At what strain along [100] under uniaxial stress does the uniaxial stress of CoNi3Si8 (R-3m) reach 2.04 GPa, to within 0.40 GPa? We answer this with calculations using LDA in VASP. The choice is restricted to -2, -1, +1 and +2 %, since these are the only settings at which a run can be made.

At +2 %, the starting point, the result is 3.61 GPa. So far the value is too high. Physics gives a clear hint here: more stretching needs more tensile stress. Following that hint, we move to -1 % and obtain -1.75 GPa.

Drawing a straight line through the last two results, we expect the target at roughly +1.1 %. We run at +1 %, the closest available setting, and obtain 1.80 GPa. This meets the tolerance, and no further runs are needed.